We calculate the ionisation energy of 10 films that contain bromine with PBE in GPAW 26.7.0, one candidate at a time, until one comes within 0.030 eV of 6.088 eV.

Here is the band gap for each candidate, as found in earlier calculations.

| candidate | crystal structure | film | band gap (eV) |
|---|---|---|---|
| CuAgBr2(11-20) | R3m | 8.4 Å | 0.991 |
| K6BrCl5(110) | P2/m | 7.9 Å | 3.364 |
| GaCuAsBr(11-20) | R3m | 4.1 Å | 1.781 |
| LiAg3Br4(010) | C2/m | 10.2 Å | 1.306 |
| TlBr(001) | rock salt | 6.8 Å | 3.009 |
| K2BrCl(110) | P4/mmm | 9.8 Å | 4.576 |
| RbKIBr(110) | P4/mmm | 14.1 Å | 4.003 |
| MoSBr(001) | F-43m | 5.0 Å | 0.244 |
| NaAg4Br5(100) | C2/m | 6.0 Å | 1.210 |
| PbSbBrO2(100) | I4mm | 5.9 Å | 1.169 |

The search draws on a trend seen in earlier results for films that contain bromine: a larger band gap mostly comes with a higher ionisation energy.

Our first calculation is for LiAg3Br4(010), with a result of 5.500 eV.

Below target. Going to a larger band gap, we calculate K6BrCl5(110) (3.364 eV) and get 5.303 eV.

For K6BrCl5(110), the value went the wrong way despite the rule of thumb. The band gap does not tell the whole story. Since we fell short, the next choice is K2BrCl(110), with a larger band gap of 4.576 eV. Its result is 6.084 eV.

That matches 6.088 eV within the tolerance, so this crystal is the one, found after three runs.